# Determination of the shear strain between [001] and [010] that gives YScIn2N4 (Cm) a prescribed minimum direct gap

The question considered here is at which shear strain between [001] and [010] the minimum direct gap of YScIn2N4 (Cm) reaches 1.665 eV, to within 0.005 eV. It is answered by calculations with r2SCAN in VASP 6.6.1. Only the settings 0, +1.5, +3 and +4.5 % are accessible to calculation.

The search begins at 0 %, where the value obtained is 1.718 eV. The search began at a setting at the edge of the range, where the value proved too high. This leaves settings on a single side, of which +1.5 % comes next. Its result is 1.698 eV.

On a linear estimate from the preceding two runs, the target should be met near +4.0 %. The next run is at +4.5 %, the nearest setting available, and gives 1.624 eV. Drawing a straight line through the two most recent results, one expects the target at roughly +2.8 %. At +3 %, the nearest setting to this, the value is 1.664 eV. With 1.664 eV at +3 %, the target is met after four runs.